# Which of the crystals that contain bismuth has the required band gap

Our task is to find, among 13 crystals that contain bismuth, a crystal whose band gap equals 1.267 eV within 0.060 eV. Calculations with LDA in GPAW are carried out for one candidate at a time.

The mean atomic mass of each candidate is already known and is listed below.

```
candidate       structure  mean atomic mass (u)
BiSe3              P4/mmm                111.47
ScAlBi2O6              R3                 58.59
LiMgBi       half-Heusler                 80.08
NbPb2BiO6            Pmm2                 81.23
Tl2BiSb             P-4m2                184.88
Sr2CaBiN           P4/mmm                 87.66
Ta2Nb2Bi3As            C2                156.20
Rb2LiBiCl6         P4/mmm                 59.96
Cs2AgBiBr6          Fm-3m                106.21
TaNbBi2                Cm                172.95
LaBi3Se4            Pm-3m                135.22
GaBiSeO6             P312                 50.41
CsBiSe2              R-3m                124.96
```

Among crystals that contain bismuth, a higher mean atomic mass has mostly gone together with a smaller band gap in earlier results. We use this tendency to choose among the candidates.

We begin with LiMgBi, for which the calculation gives 0.679 eV.

As the result is too low, we proceed to ScAlBi2O6, whose mean atomic mass of 58.59 u is lower. The calculation gives 2.950 eV.

This is too high, so a crystal with a higher mean atomic mass is taken next: Rb2LiBiCl6, with a mean atomic mass of 59.96 u. It gives 1.296 eV.

The value is within the tolerance of the target, and this crystal is the one sought.